Our aim is a lattice parameter c of 16.4646 Å for GaInN2 (R3m), within 0.0070 Å. The setting to vary is the share of Ga replaced by Al, and each run is a PET-OMAD-S calculation in UPET 0.3.1. Runs can be done at 0, 33.3, 66.7 and 100 %, but not at any setting in between or beyond.

At 0 %, the first result is 16.5646 Å. The first run used the setting at one end of the range, and its value came out too high. That leaves only settings on one side, so the next run uses 66.7 %. It gives 16.4654 Å. That meets the target of 16.4646 Å. The search is complete after two runs.